Which of 10 crystals that contain ruthenium has a density of states near the Fermi level of 0.17 states/eV per atom, within 0.04 states/eV per atom? The density of states near the Fermi level is calculated for one candidate at a time, with PBEsol in Elk. The mean atomic mass is already known for each candidate and is listed below.

<table>
<tr><th>candidate</th><th>mean atomic mass (u)</th></tr>
<tr><td>NbAgRu2 (Heusler)</td><td>100.73</td></tr>
<tr><td>TiTaRu2 (P4/mmm)</td><td>107.74</td></tr>
<tr><td>AlCuIrRu (P4mm)</td><td>95.95</td></tr>
<tr><td>Al2NiRu (P4/mmm)</td><td>53.43</td></tr>
<tr><td>RuMo (WC type)</td><td>98.51</td></tr>
<tr><td>Al2PtRu (P4/mmm)</td><td>87.53</td></tr>
<tr><td>HfRuN2 (P-6m2)</td><td>76.89</td></tr>
<tr><td>NbRu (P4/mmm)</td><td>96.99</td></tr>
<tr><td>TiRu (CsCl type)</td><td>74.47</td></tr>
<tr><td>IrRu2 (CdI2 type)</td><td>131.45</td></tr>
</table>

For crystals that contain ruthenium, earlier results indicate that a higher mean atomic mass mostly goes with a higher density of states near the Fermi level, and the choice of candidates is guided by this.

We begin with IrRu2, which gives 0.89 states/eV per atom. Since the value lies above the target, Al2PtRu follows, with its lower mean atomic mass of 87.53 u. It yields 0.17 states/eV per atom. The result falls within the tolerance, and the search among the crystals stops here after two runs.